Among 12 crystals of space group Imm2, a mean nearest-neighbour distance of 2.725 Å (tolerance 0.030 Å) is sought. Each candidate is calculated in turn with PBE using VASP 6.6.1. For all candidates, the mean atomic mass is known beforehand:

```
candidate     mean atomic mass (u)
CoPtRuSi6                       58
Hf3Si3N8                        52
LiAg3                           83
K2TaNbO6                        45
Y2Sc3In2N7                      46
Al2InAs2N                       55
Zr3Ge3N8                        43
Al2In3Sb3As2                    91
ZnCd2S3                         64
BaCaTi2O6                       37
Al2BAs2P                        41
NaLiSi2                         22
```

For crystals of space group Imm2, previous results link a higher mean atomic mass to a larger mean nearest-neighbour distance in most cases, which informs the next choice.

Run 1 is Al2BAs2P. Its mean nearest-neighbour distance is 2.204 Å. To bring the value up, LiAg3 is taken next, with a higher mean atomic mass of 83 u. It gives 2.872 Å. This is too high, so the next candidate has a lower mean atomic mass: ZnCd2S3, with 64 u. It gives 2.430 Å. The search ended without a match. The wanted crystal should have a mean atomic mass between 64 u and 83 u. None of the untried candidates lies in this interval. Closest: LiAg3, with 2.872 Å.